One of 13 crystals of space group P3m1 is wanted with a minimum direct gap of 0.962 eV, within 0.100 eV. Candidates are calculated one at a time with SCAN, using VASP. The crystal structures used here had previously been brought to equilibrium with PBE.

The following table gives the known mean atomic mass for every candidate.

| candidate | mean atomic mass (u) |
|---|---|
| AlGaInN3 | 42 |
| Si4GeC5 | 25 |
| Cd2SeS | 84 |
| YGaSb2 | 101 |
| SrTiO3 | 37 |
| Ti2Si3C5 | 24 |
| AlGa2As3 | 65 |
| MgZn2CdO4 | 41 |
| Zn5CdSeS5 | 57 |
| AlBSbAs | 59 |
| MgGeN2 | 31 |
| YAl3N4 | 28 |
| AlGaSbAs | 73 |

Earlier results for crystals of space group P3m1 offer a useful guide: among them, a higher mean atomic mass mostly goes with a smaller minimum direct gap. That pattern shapes the choice of which candidate to try.

The first candidate is Si4GeC5, and its minimum direct gap comes out at 3.284 eV. That is too high, so the next candidate should have a higher mean atomic mass: Cd2SeS, with 84 u. It gives 1.032 eV. This is within the tolerance of the target value, so this crystal is the answer.